The question here is at which pressure the density of Ti2Pb2P3Cl3 (P-6m2) reaches 5.66 g/cm³, within 0.01 g/cm³. Calculations with MACE-MPA-0 in MACE 0.3.16 answer it. Since the calculations can only be done at 0, 0.5, 1 and 1.5 GPa, the question really comes down to which of these settings gets closest.

At 1 GPa, the starting point, the result is 5.60 g/cm³.

The current result is too low, and pressure raises the density. Putting those two together, the next setting to try was 1.5 GPa. It gave 5.66 g/cm³.

That is within the tolerance, so the search stops here.